### Determination of the share of S replaced by Te at which LaS (rock salt) attains a given volume per atom

At what share of S replaced by Te does the volume per atom of LaS (rock salt) come to 27.103 Å³? A result within 0.400 Å³ is accepted, and each run is made with LDA in Quantum ESPRESSO. Calculations can be carried out at the following settings only: 0, 25, 50, 75 and 100 %.

A first run is made at 100 %, and a value of 31.909 Å³ is obtained.
At the first setting, which lies at one end of those available, the value is too high. It follows that the next candidate is 75 %. This run gives 30.177 Å³.
A straight-line estimate from the last two runs gives approximately 31 %. The nearest possible setting, 25 %, is taken, and a value of 26.249 Å³ results.
The target is seen to lie between the results at 25 % and 75 %, so 50 %, which lies between them, is tried next. It gives 28.297 Å³.
Between 25 % and 50 %, which are neighbours among the available settings, the result passes through 27.103 Å³. Neither value is within the tolerance, however. The setting 25 % comes closest, giving 26.249 Å³. If a straight line is drawn between the two results, the target is met at about 35 %.